For InCuO2 (R-3m), a mean nearest-neighbour distance of 1.919 Å is wanted, within 0.001 Å. The thickness of a film with (11-20) faces that gives it is found from MACE-MPA-0+D3(BJ) calculations in MACE. Available settings: 5, 6.7, 8.4 and 10.1 Å. No other settings can be run.

First, 5 Å is tried. It gives 1.905 Å. Too low a value was returned by the first run. That run had been made at an extreme setting. For this reason the remaining candidates all lie on one side, and 8.4 Å is taken next. The result is 1.919 Å. With this, the tolerance is met after two runs. No further runs are made.